**Locating the biaxial strain in the (010) plane at which AlAgSeS (Cc) attains a prescribed in-plane stress**

We ask what biaxial strain in the (010) plane brings the in-plane stress of AlAgSeS (Cc) to 0.6 GPa, allowing a deviation of 0.1 GPa. The answer is sought through calculations with MACE-MPA-0 in MACE. It should be kept in mind that the available settings are restricted to -1.5, -0.75, +0.75 and +1.5 %, and no calculation can be performed between or beyond them.

A first calculation at +1.5 % yields 1.2 GPa. It is known that more stretching needs more tensile stress. With the current value too high, this fixes the side on which the search must continue, and the run with −0.75 % returned −0.6 GPa. The last two runs, joined by a straight line, suggest that the target is reached at about +0.75 %. We therefore take +0.75 %, the nearest setting, and obtain 0.6 GPa. The result falls within the tolerance of the target, and the search is complete after three runs.

A complete record of the runs, listed in the order of their execution, is given in the table below.

| strain (%) | in-plane stress (GPa) |
|---|---|
| 1.5 | 1.2 |
| −0.75 | −0.6 |
| 0.75 | 0.6 |